The band gap of Si3N4 (P6_3/m) is to be brought to 4.326 eV, within 0.020 eV, by choosing the strain along [0001] under uniaxial stress. PBEsol calculations in CP2K are used. The calculations used structures relaxed beforehand with r2SCAN. Runs can be made at -2, -1, 0, +1 and +2 % only.

At 0 %, the first result is 4.111 eV. This falls short of the target. A second run is needed to find the direction. At -2 %, the value is 4.397 eV.

Since the target lies between the values at -2 % and 0 %, the next setting is -1 %. It yields 4.336 eV. This is close enough to the target. The search took three runs in all.